**Finding the pressure that gives Ba3MgNb2O9 (P-3m1) the wanted mean nearest-neighbour distance**

For Ba3MgNb2O9 (P-3m1), I'm looking for the pressure that gives a mean nearest-neighbour distance of 2.137 Å ± 0.002 Å, using PBEsol in Quantum ESPRESSO. The runs are limited to the following settings: 0, 2.5, 5, 7.5 and 10 GPa.

The first calculation, at 0 GPa, gives 2.159 Å. The value so far is too high. Since pressure usually brings the atoms closer together, the next run goes to 5 GPa, which gives 2.142 Å. The last two runs, joined by a straight line, hit the target at roughly 6.5 GPa. 7.5 GPa is the nearest setting I can use, and it gives 2.134 Å. Between 5 GPa and 7.5 GPa there is no other setting, and the target of 2.137 Å sits between their results. Neither is within the tolerance. The nearer one is 7.5 GPa, giving 2.134 Å. Drawing a straight line between the two gives about 6.6 GPa for the target.